The goal is a band gap of 2.13 eV, with a tolerance of 0.10 eV. We go through 11 crystals that contain bismuth one at a time and calculate the band gap with TPSS in VASP. The crystal structures come from a prior relaxation with PBEsol. We already know the mean atomic mass of each candidate. The values follow.

```
candidate    structure  mean atomic mass (u)
Ge2Bi2Se5           Cm                106.45
SrMg2Bi2         P-3m1                110.84
ScPb2BiO6        Fm-3m                 76.43
Au2Bi      cubic Laves                200.97
TaBiO4          Pmn2_1                 75.65
CoBiO3            P4mm                 63.18
Y3BiSe2O4         Amm2                 69.76
In2BiSb         P2_1/m                140.09
GaInBi2          P-4m2                150.63
ScBiO3             R3m                 60.39
TaNbBi2O8           Pm                 68.32
```

For crystals that contain bismuth, earlier results indicate that the mean atomic mass and the band gap mostly move in opposite directions. The search therefore picks candidates by their mean atomic mass.

The first candidate is SrMg2Bi2, with a band gap of 0.71 eV. Since the value is too low, the next choice is ScBiO3, with a lower mean atomic mass of 60.39 u. The calculation returns 2.91 eV. A linear estimate from the last two results points to a mean atomic mass near 78.28 u. The closest remaining candidate is ScPb2BiO6, at 76.43 u, and it yields 2.17 eV. With this result, the crystal matches the target, and the search finishes.